For Ga5InAs3P3 (Pm), which share of As replaced by Sb gives a density of 5.044 g/cm³, within 0.010 g/cm³? We answer this with calculations in VASP 6.6.1, using PBEsol. The choice of settings is limited to 0, 33.3, 66.7 and 100 %, and no further values can be calculated.

We begin at 100 %, which gives 5.117 g/cm³.

With the first setting already at the limit of the range and its result too high, every remaining candidate lies on one side. Next in line is 66.7 %, with a result of 5.042 g/cm³. The result falls within the tolerance, so no further runs are needed. In all, two runs were made.